Setting the density of states near the Fermi level of FeSi2 (fluorite) through the choice of thickness of a film with (110) faces

For FeSi2 (fluorite), which thickness of a film with (110) faces brings the density of states near the Fermi level to 0.69 states/eV per atom, within 0.01 states/eV per atom? Each trial is a PBEsol calculation in Quantum ESPRESSO. The available settings are 3.8, 5.7, 7.6 and 9.4 Å. There are no runs at any other setting.

We start at 9.4 Å. That gives 0.74 states/eV per atom.

Too high at an extreme setting means the search can only move one way. The next run uses 5.7 Å and returns 0.69 states/eV per atom.

That meets the target of 0.69 states/eV per atom within the tolerance, which ends the search.